# Finding a crystal with a chosen band gap among crystals that contain arsenic

The task is to find, among 11 crystals that contain arsenic, a crystal with a band gap of 0.72 eV, to within 0.03 eV. Each candidate is calculated separately with PBE+D4 in CP2K 2026.2.

Earlier calculations give the formation energy of each candidate. The table below lists these values.

```
candidate,structure,formation energy (eV/atom)
B2SbAs,R3m,0.250
In6Sb3AsP2,Pmm2,-0.088
Al3Ga2InAs6,Cm,-0.327
InBSbAs,Pmm2,0.316
In2SbAs,Cm,-0.106
GaIn2SbAs2,I-4m2,-0.126
Al3SbAs2,I-4m2,-0.278
Al4SbAs2P,Pmm2,-0.357
Ga6Sb3AsP2,Pmm2,-0.188
Al6Sb3AsP2,Pmm2,-0.273
In3SbAsP,Cm,-0.126
```

Earlier results for crystals that contain arsenic show that those with a higher formation energy mostly have a smaller band gap. We use this to guide the choice.

The search opens with In6Sb3AsP2, whose band gap turns out to be 0.00 eV.

We are below the target, so the next crystal should have a lower formation energy. Al4SbAs2P fits, with -0.357 eV/atom, and gives 0.71 eV.

This is within the tolerance of the target, so this crystal is the one we were looking for.